Which of 12 crystals of three elements comes to a maximum zone-centre phonon frequency without LO shift of 529.65 cm⁻¹, within 20.00 cm⁻¹, is found by calculating the candidates one after another with LDA in VASP.

Here is the bulk modulus for each candidate, as found in earlier calculations.

```
candidate  structure  bulk modulus (GPa)
Al3As2P         P3m1                  80
AgPN2          I-42d                 217
SrAgAs      P6_3/mmc                  63
Zn4WO7         F-43m                 172
ScInSe3     P6_3/mmc                  66
Al5AsP4          R3m                  87
TaV2W3          Cmmm                 274
AlInO3           R3c                 194
NaCdP         P6_3mc                  36
SiGeO4          Cmmm                 289
NbSiC2        P6_3mc                 212
Si2Ge3Sn       I-4m2                  73
```

In earlier results for crystals of three elements, the bulk modulus and the maximum zone-centre phonon frequency without LO shift have mostly risen together, so that a higher bulk modulus meant a higher maximum zone-centre phonon frequency without LO shift. The search follows this trend.

We start with Al3As2P. Its maximum zone-centre phonon frequency without LO shift is 451.19 cm⁻¹.

The result is below the target. Turning to a crystal with a higher bulk modulus, we pick Zn4WO7 (172 GPa) and get 814.18 cm⁻¹.

Following a straight line through the latest pair of results gives a bulk modulus of about 100 GPa. At 87 GPa, Al5AsP4 is the closest candidate left, and it gives 469.87 cm⁻¹.

So the search ends without finding the crystal it was looking for. Taken together, the earlier results and the search rule narrow the bulk modulus down to between 87 GPa and 172 GPa, a window that none of the remaining candidates enters. The nearest approach to the target of 529.65 cm⁻¹ was made by Al5AsP4, with 469.87 cm⁻¹.